Calculations with PBEsol in VASP are made for one candidate at a time to find which of 12 crystals of space group P-3m1 has a bulk modulus of 126 GPa to within 10 GPa.

The candidates and their mean nearest-neighbour distances, as obtained in earlier calculations, are listed here.

| candidate | mean nearest-neighbour distance (Å) |
|---|---|
| BaLi2S2 | 2.557 |
| PdRu | 2.649 |
| CsRb2Cl3 | 3.378 |
| Ca3SeS2 | 2.847 |
| Al2Ru3Si | 2.530 |
| Cd6SeS5 | 2.716 |
| Al2Ni | 2.453 |
| TaNbN2 | 2.194 |
| GeSn2S3 | 2.783 |
| MgZn2Se3 | 2.653 |
| CuAgSb2 | 2.697 |
| CsRbCl2 | 3.331 |

The choice of candidates follows a trend seen earlier for crystals of space group P-3m1. Where the mean nearest-neighbour distance is larger, the bulk modulus is mostly lower.

Starting with Cd6SeS5, the calculated bulk modulus is 82 GPa.

Below target. The next candidate, BaLi2S2, has a smaller mean nearest-neighbour distance of 2.557 Å and returns 42 GPa.

The value for BaLi2S2 went the wrong way, which shows that mean nearest-neighbour distance is not all that counts. The search proceeds. Since the result is below target, TaNbN2 is chosen for its smaller mean nearest-neighbour distance of 2.194 Å. It gives 342 GPa.

Linear estimate from the last two points: mean nearest-neighbour distance about 2.455 Å. The closest remaining candidate is Al2Ni, at 2.453 Å, which yields 121 GPa.

The search ends here with this crystal. Total: four runs.